# Finding the pressure that gives AgHF2 (R-3m) a wanted band gap

For AgHF2 (R-3m), we look for the pressure that brings the band gap to 1.907 eV, within 0.007 eV. Each setting is calculated with rSCAN, using GPAW 26.7.0. Structural relaxation was done first, with PBEsol, and the calculations here were run on the resulting structures. The available settings are 0, 4, 8 and 12 GPa. Runs at other values are not possible.

Starting at 8 GPa, the value comes out as 2.010 eV. That is higher than wanted, but from one run the direction is unclear. A run at 4 GPa gives 1.948 eV.

A straight line through the last two runs reaches the target at about 1.4 GPa. The nearest available setting is 0 GPa, which gives 1.910 eV. With this, the target 1.907 eV is met within the tolerance. The search is complete.